The question here is at which biaxial strain in the (001) plane the minimum direct gap of CaF2 (fluorite) reaches 6.98 eV, to within 0.04 eV. We answer it with PBEsol calculations in VASP. Only a fixed set of settings is available for the runs, namely 0, +1.5, +3 and +4.5 %.

To start, we try 0 %, which gives 7.47 eV.
We started at the edge of the range of settings. That result was too high, which left only the settings on one side as candidates. Of these, +3 % came next, with a result of 6.96 eV.
This result meets the target within the tolerance, so we stopped the search at this point.
For exactly 6.98 eV, interpolation between the runs points to roughly +2.88 %.